The task is to find, among 13 crystals that contain indium, a crystal with a band gap of 1.97 eV. The tolerance is 0.08 eV. The calculations use HSE06 in PySCF 2.15.1, one candidate at a time. The crystal structures had been relaxed beforehand with a different method, PBE.

We know the mean atomic mass of each candidate in advance. The table shows these values.

| candidate | mean atomic mass (u) |
|---|---|
| GaInAsP (P3m1) | 73 |
| Al2InAs3 (P3m1) | 66 |
| Al3InN4 (P-43m) | 31 |
| GaIn2Sb3 (P3m1) | 111 |
| InAlN2 (P4/mmm) | 42 |
| In2PN (P-4m2) | 69 |
| In2SbP (P-4m2) | 96 |
| GaInCu2O4 (P-3m1) | 47 |
| Al2InP3 (P3m1) | 44 |
| AlInBi2 (P-4m2) | 140 |
| In4Sb2AsP (P-42m) | 101 |
| Al2In2Sb3As (Pmm2) | 90 |
| GaInAsP (Pmm2) | 73 |

We use a rule from earlier results for crystals that contain indium. In these crystals, the band gap mostly falls as the mean atomic mass rises. So a higher mean atomic mass points to a smaller band gap. First, Al2In2Sb3As is calculated. Its band gap is 0.69 eV. The value is too low. We therefore choose a crystal with a lower mean atomic mass. That crystal is Al2InP3, with 44 u. It gives 2.02 eV. This value is close enough to 1.97 eV. The search is complete after two runs.